Dependence of the density of Ni3PdSn4 (Pm) on biaxial strain in the (100) plane

The aim is to find the biaxial strain in the (100) plane at which Ni3PdSn4 (Pm) has a density of 9.27 g/cm³ within 0.01 g/cm³, using PET-OMAD-S calculations in UPET. Runs are available only at 0, +1, +2 and +3 %.

We begin at 0 % and obtain 9.33 g/cm³. The current value is too high, and stretching a crystal usually lowers its density. This points to +2 % as the next setting. It gives 9.23 g/cm³. A linear estimate from the last two runs puts the target near +1.2 %. The closest setting available is +1 %, and it yields 9.27 g/cm³. The result matches the target of 9.27 g/cm³ within the tolerance, so the search stops after three runs.